### Which strain along [1-100] under uniaxial stress gives HfSe2 (CdI2 type) the wanted density

Problem: at which strain along [1-100] under uniaxial stress does the density of HfSe2 (CdI2 type) reach 7.225 g/cm³, within 0.007 g/cm³? I answer this with rVV10 calculations in the unnamed plane-wave code. For the calculations, I am limited to -1.6, -0.8, 0, +0.8 and +1.6 %.

My first calculation is at +0.8 %, and the result is 7.188 g/cm³.

0 % is the next setting I try, because the value is too low and stretching a crystal usually lowers its density. It yields 7.223 g/cm³. The result lies within the tolerance, and I end the search.